### Finding the share of Ti replaced by Zr that gives TiNiGe (half-Heusler) a chosen longitudinal speed of sound

At what share of Ti replaced by Zr does the longitudinal speed of sound of TiNiGe (half-Heusler) come to 6.00 km/s, within 0.03 km/s? I answered this with r2SCAN calculations in the unnamed code. In practice, runs were possible at the following settings and no others: 0, 25, 50, 75 and 100 %.

A first run was made at 0 %, and the result is 6.52 km/s. The first run used the setting at one end of the available range, and the value it gave was too high. This meant that only the settings on one side of it were left to try, so the next run used 50 %, which gave 6.23 km/s. A straight line through the last two runs reaches the target at about 90 %. The nearest available setting is 100 %, which gives 6.02 km/s. This lies close enough to the target of 6.00 km/s, and the search was therefore stopped after three runs.